Here we search for the pressure that gives AlSb (R-3m) a volume per atom of 21.553 Å³, within 0.100 Å³. Each run is a calculation with r2SCAN in VASP. The available settings are 0, 2, 4 and 6 GPa, and runs can only be done at these values.

Our first run is at 0 GPa. It gives 22.576 Å³.

The value so far is too high. Since pressure lowers the volume per atom, the next run uses 4 GPa, and it gives 21.273 Å³.

The target is somewhere between the results at 0 GPa and 4 GPa. A run at 2 GPa, between them, gives 21.868 Å³.

Between 2 GPa and 4 GPa there are no other settings to try, and the target of 21.553 Å³ falls between their results. Neither result is within the tolerance, though. The best we have is 4 GPa, at 21.273 Å³. A straight-line estimate puts the target at about 3.1 GPa.